Matching a prescribed density within crystals of space group C2/m

Calculations with PBE in VASP, carried out for one candidate at a time, are used to find which of 8 crystals of space group C2/m has a density of 9.8 g/cm³ within 0.3 g/cm³.

The candidates and their previously known mean atomic mass are as follows.

```
candidate   mean atomic mass (u)
ZrHf                       134.9
Hf5CN4                      96.0
Zr2NbAl9                    43.2
Na2VF6                      23.4
Ti6CN5                      30.8
HfCdCu2O4                   60.2
MgAl5                       26.5
Sc3AlIn2N6                  39.6
```

For crystals of space group C2/m, previous results show a higher density in most cases where the mean atomic mass is higher. This relation directs the search.

The search begins with MgAl5, whose density comes out as 2.5 g/cm³.

A result below the target calls for a crystal with a higher mean atomic mass. The next candidate, ZrHf (134.9 u), gives 9.8 g/cm³.

This crystal is therefore the one sought, and the search ends.